For AlNi (CsCl type), the strain along [110] under uniaxial stress is to be found at which the volume per atom equals 11.754 Å³ to within 0.010 Å³. The question is answered by calculations with PBEsol, using VASP 6.6.1. No settings other than -2, -1, 0, +1 and +2 % were considered in the calculations.

The value obtained in the first run, at 0 %, is 11.723 Å³. The next run used +1 %, which gave 11.786 Å³. This setting was chosen on the side indicated by physics, since stretching a crystal usually gives it more volume and the preceding value was too low. No setting met the tolerance. The target 11.754 Å³ lies between the results for the neighbouring settings 0 % and +1 %, but neither result falls within the tolerance. The closest result, 11.723 Å³, was obtained with 0 %. A linear interpolation between the two results reaches the target at about +0.5 %.